For Pd (fcc), the share of Pd replaced by Cu is to be found at which the volume per atom comes to 12.63 Å³ ± 0.20 Å³. Each setting is calculated with PBEsol in GPAW. The possible settings for a run are limited to 0, 25, 50, 75 and 100 %, so the answer has to be found among these values.

A first calculation at 75 % returns 12.30 Å³. Since the result is too low and the direction of change is not yet known, a second setting, 25 %, is tested. It gives 13.88 Å³. Between 25 % and 75 % the value crosses the target. Trying 50 %, a setting in that interval, gives 13.08 Å³. The target of 12.63 Å³ lies between the results for 50 % and 75 %, which are neighbouring settings, but neither result is within the tolerance. The closest is 75 %, with 12.30 Å³. A straight line between the two results reaches the target at about 64 %.